### Finding a crystal of chosen minimum direct gap among crystals of four elements

Target: a minimum direct gap of 0.49 eV, within 0.10 eV, among 13 crystals of four elements. Each candidate is calculated in turn using PBE in VASP. For each candidate, the mean nearest-neighbour distance from earlier calculations is as follows.

```
candidate,mean nearest-neighbour distance (Å)
La2AlTlO6 (P4/mmm),2.1150
Li3Cu3AsN (Pmmm),2.0696
MgZn3Cd3O7 (Cm),2.0581
Li2NbPO6 (R3),1.8196
Ca2ScTaO6 (I4/m),2.0976
Y2SiGeO7 (Pm),1.7850
ZrTiPb2O6 (R3m),2.0675
KVCu2Se4 (Ama2),2.4928
LuYV2O8 (I-4m2),1.8157
YSc3In3N7 (I4mm),2.2749
ScAgTeS (P1),2.5720
K4ZnBiAs (R3m),3.0526
ZrHfSn2O8 (I-4),2.0284
```

In crystals of four elements, as earlier results show, a smaller minimum direct gap mostly accompanies a larger mean nearest-neighbour distance. The search uses this as a guide.

A first calculation, for ZrHfSn2O8, gives 2.99 eV. Above target. Next is ScAgTeS, whose mean nearest-neighbour distance is larger, at 2.5720 Å. It returns 1.28 eV. That is too high. The next candidate has a larger mean nearest-neighbour distance: K4ZnBiAs (3.0526 Å), which gives 0.52 eV. Close enough to 0.49 eV, so this crystal is the one looked for.